For LiAlO2 (R-3m), the pressure was sought at which the minimum direct gap equalled 6.474 eV to within 0.020 eV. The minimum direct gap was calculated with PBE using CP2K. No settings other than 0, 1.5, 3 and 4.5 GPa could be used for the runs.

The initial setting was 0 GPa, for which 6.268 eV was obtained. Since the first run already lay at an end of the range and fell below the target, the remaining choices lay on a single side. The search moved to 1.5 GPa, where the result was 6.377 eV. Drawing a straight line through the two most recent results gave an estimate of about 2.8 GPa. At 3 GPa, the nearest setting available, the value was 6.482 eV. This met the target of 6.474 eV within the tolerance, and no further runs were made.